This section searches 13 crystals that contain chromium for one with a maximum atomic spin moment of 2.61 μB. A deviation of 0.06 μB is allowed. Each candidate is calculated separately with RPBE in SIESTA. Before these calculations, all structures were relaxed with PBE. For each candidate, the density of states near the Fermi level is already known from earlier work. The table shows these values.

```
candidate           DOS within 0.2 eV of the Fermi level (states/eV per atom)
TaCrCo (P3m1)                                                           0.806
Cr6CoRuN2 (P4/mmm)                                                      1.284
Hf2CrN3 (P-3m1)                                                         0.324
ZrTi3CrN5 (I4mm)                                                        0.386
Cr3Se4 (C2/m)                                                           0.290
Cr2AsP (P-6m2)                                                          0.592
CrAu4 (I4/m)                                                            0.431
Nb3Cr2N5 (C2/m)                                                         0.454
LaCrSO2 (P4/mmm)                                                        0.339
VCrO3 (R-3)                                                             0.525
MnCrO3 (R-3)                                                            0.555
ZrCrRu2 (P4/mmm)                                                        1.045
CrCuAsI (R3m)                                                           0.207
```

We use a trend to guide the search. For crystals that contain chromium, earlier results link a higher density of states near the Fermi level to a smaller maximum atomic spin moment in most cases.

The first candidate is LaCrSO2. Its maximum atomic spin moment comes out as 2.70 μB.

This is too high. The next choice is ZrTi3CrN5, which has a higher density of states near the Fermi level of 0.386 states/eV per atom. Its result is 2.60 μB.

The result lies within the tolerance. This crystal is the answer, found after two runs.